The question addressed was at which shear strain between [001] and [100] the minimum optical phonon frequency of Al2Ni (I4/mmm) attains 166 cm⁻¹, within 2 cm⁻¹. It was answered by PBEsol calculations performed with VASP 6.6.1. Calculations can be performed only at the following settings: 0, +2.25, +4.5 and +6.75 %.

The starting point was 0 %, for which 203 cm⁻¹ was found. A value above the target was obtained in the first run, which used a setting at one end of the range. The search is therefore continued on the one remaining side, with +2.25 %. The result is 194 cm⁻¹.

The target was approached but not reached. The setting was therefore advanced to +4.5 %, which gave 181 cm⁻¹. A linear estimate from the two most recent runs gives about +7.1 %. Since +6.75 % is the nearest available setting, it was used. The result was 167 cm⁻¹. This lies within the tolerance, and the search is ended.